The question here is at which pressure the Fermi velocity of AgW (CsCl type) reaches 3.746 ×10⁵ m/s, within 0.008 ×10⁵ m/s. We answer it with PBE calculations in VASP. Calculations are possible at 0, 2, 4 and 8 GPa, and at no other settings.

At 0 GPa, the first calculation comes out at 3.724 ×10⁵ m/s. With the first run at the end of the range already too low, every remaining candidate lies on one side. The workflow picks 4 GPa and obtains 3.803 ×10⁵ m/s. Drawing a straight line through the last two points puts the target near 1.1 GPa. We run at 2 GPa, the closest setting we can use, and get 3.764 ×10⁵ m/s. The search ends without a match. The target 3.746 ×10⁵ m/s lies between the results for 0 GPa and 2 GPa, which are neighbouring settings, but neither result is within the tolerance. The closest is 2 GPa, with 3.764 ×10⁵ m/s. A straight line between the two results reaches the target at about 1.1 GPa.